Finding the share of Ge replaced by Si at which Ge (diamond) reaches a given mean nearest-neighbour distance

The target is a mean nearest-neighbour distance of 2.3731 Å for Ge (diamond), within 0.0060 Å, and the setting to find is the share of Ge replaced by Si. The runs used PBE in GPAW 26.7.0. The setup allows runs at 0, 37.5, 50, 75 and 100 % and at no other settings.

Starting at 75 % gives 2.3899 Å. Since the result is too high and a single run shows no direction, I ran 37.5 % next. It gives 2.4410 Å. That moved away from the target. Going to the other side, at 100 %, gives 2.3709 Å. This lies within the tolerance of the target, which ends the search. By interpolation, the exact target of 2.3731 Å lies at about 97.1 %.

Below is each run mentioned so far, in the sequence in which it was carried out.

```
share replaced (%)	mean nearest-neighbour distance (Å)
75	2.3899
37.5	2.4410
100	2.3709
```